The aim is to identify which of 12 films that contain iron has a net spin moment per atom of 1.26 μB, within 0.06 μB. The net spin moment per atom is calculated for one candidate at a time, using PBEsol in VASP 6.6.1. Values of the density of states near the Fermi level from earlier calculations are available for each candidate and are shown in the table below.

```
candidate,crystal structure,film,DOS within 0.2 eV of the Fermi level (states/eV per atom)
FePt2Mo(110),P4/mmm,7.7 Å,0.88
Fe4Co(110),I4/m,8.9 Å,0.82
FeCo2Si(110),Heusler,3.9 Å,0.81
Ta2FeNiB4(001),–,"8 Å, Fe at the surface",0.48
FeCo(010),Cmmm,8.0 Å,0.99
Fe2Ni3(100),–,"7 Å, Fe at the surface",1.06
CrFeSb2(10-10),P-3m1,6.8 Å,0.94
Fe2Ni5(100),C2/m,10.0 Å,1.13
Ga2Fe5Ge3(10-10),–,"7 Å, Ga at the surface",0.78
FeCo2Ni(110),P4/mmm,6.9 Å,1.22
FeCoPt2(110),Pmmm,6.5 Å,1.02
CsFe2SiAs(100),I4mm,7.3 Å,0.84
```

For films that contain iron, previous results indicate that the net spin moment per atom is mostly larger where the density of states near the Fermi level is higher. The next candidate is chosen on this basis.

FeCoPt2(110) is taken as the first candidate. The calculated net spin moment per atom is 1.43 μB. This is too high, so a crystal with a lower density of states near the Fermi level is chosen next: FeCo(010), with a density of states near the Fermi level of 0.99 states/eV per atom. It gives 2.21 μB. The calculation for FeCo(010) moves the result away from the target. Since this contradicts the rule of thumb, the density of states near the Fermi level cannot be the only relevant factor. The search proceeds with the remaining candidates. Being above the target, this result points to a crystal with a lower density of states near the Fermi level. FeCo2Si(110), whose density of states near the Fermi level is 0.81 states/eV per atom, gives 1.24 μB. The value agrees with the target of 1.26 μB within the tolerance, so this crystal is the one being looked for.